### Finding the biaxial strain in the plane normal to [001] that gives SnO (litharge) a desired volume per atom

The question addressed here is at which biaxial strain in the plane normal to [001] the volume per atom of SnO (litharge) reaches 17.66 Å³, within 0.06 Å³, and it is answered by PBE+D3(BJ) calculations in the unnamed plane-wave code. Calculations are available only at -0.73, -0.38, 0, +1.21 and +1.8 %, so the answer can be given only in terms of these settings.

A first calculation at 0 % gives a value of 17.50 Å³. The present value is too low. Given that stretching a crystal usually gives it more volume, the appropriate step is towards +1.21 %, and the run at that setting returned 17.78 Å³. At this point the search stops without success. The results for 0 % and +1.21 % enclose the target of 17.66 Å³, yet these neighbouring settings both miss the tolerance. Of the two, +1.21 % comes closest with 17.78 Å³, and a linear estimate between them puts the target at approximately +0.69 %.